To find the strain along [110] under uniaxial stress that brings the transverse strain of TiO2 (I4_1/amd) to 0.46 % (within 0.09 %), I ran a series of PET-OMat-S+D3(BJ) calculations with UPET. For this one, runs can be done at -2, -1, +1 and +2 % and nowhere in between.

The first run, at +2 %, gives -0.82 %.

At this point the result is too low. The physics helps here: a crystal that is stretched in one direction usually shrinks across it. So +1 % is the sensible next step, and it returns -0.41 %.

A straight line through the last two runs reaches the target at about -1.1 %. The nearest available setting is -1 %, which gives 0.45 %.

The run at -1 % gives 0.45 %, which meets the target of 0.46 %. In all, that was three runs.